# Transverse speed of sound across crystals of the WC type: locating a target value

Which of 9 crystals of the WC type reaches a transverse speed of sound of 2.98 km/s, to within 0.06 km/s? Candidates are calculated in turn with MACE-MPA-0 in MACE. Values of the mean nearest-neighbour distance, known from earlier calculations, are given for each candidate in the table below.

```
candidate  mean nearest-neighbour distance (Å)
CoRh                                      2.60
WC                                        2.19
CrC                                       2.03
WN                                        2.17
MoC                                       2.19
CuRh                                      2.65
MgAl                                      3.00
CaEu                                      3.91
TaC                                       2.28
```

Within crystals of the WC type, those with a larger mean nearest-neighbour distance have mostly shown a lower transverse speed of sound in earlier results, and the selection follows this rule.

1. The search opens with CoRh, at 3.35 km/s.
2. With the result above the target, the search moves to a larger mean nearest-neighbour distance and takes MgAl (3.00 Å), which gives 3.02 km/s.

With this result the crystal sought is found, and no further candidates are examined.